The search concerned 13 crystals of space group P4/mmm. An elastic constant C11 of 223.17 GPa, with a tolerance of 10.00 GPa, was to be found, and the candidates were calculated one at a time at the SevenNet-l3i5 level with SevenNet. From earlier calculations, the following values of mean nearest-neighbour distance are available for the candidates.

| candidate | mean nearest-neighbour distance (Å) |
|---|---|
| TiAl5CoMo | 2.66 |
| YCd4AsO4 | 2.35 |
| SrNb2PbO6 | 2.21 |
| KCuF2 | 2.50 |
| Ba3ZnP2O | 2.49 |
| TiGaCu6 | 2.59 |
| Ba2HfGeO6 | 2.17 |
| Ba2ScSbO6 | 2.20 |
| NiAuSn4 | 2.78 |
| GaAlP2 | 2.54 |
| Nb4TlO5F | 2.21 |
| NaEuTl2 | 3.36 |
| Sr2ZrPbO6 | 2.28 |

Among crystals of space group P4/mmm, a larger mean nearest-neighbour distance has mostly been found together with a lower elastic constant C11 in earlier results. The choice of the next candidate is guided by this.

The calculations began with Ba3ZnP2O, whose elastic constant C11 came out as 52.29 GPa. A result below the target was obtained, so Ba2HfGeO6 was selected, having a smaller mean nearest-neighbour distance of 2.17 Å. The calculation gave 281.59 GPa. Drawing a straight line through the previous two results pointed to a mean nearest-neighbour distance of about 2.25 Å. Among those left, Sr2ZrPbO6 (2.28 Å) was closest. Its result was 221.24 GPa. The target of 223.17 GPa is thus met within the tolerance, and the search is concluded after three runs.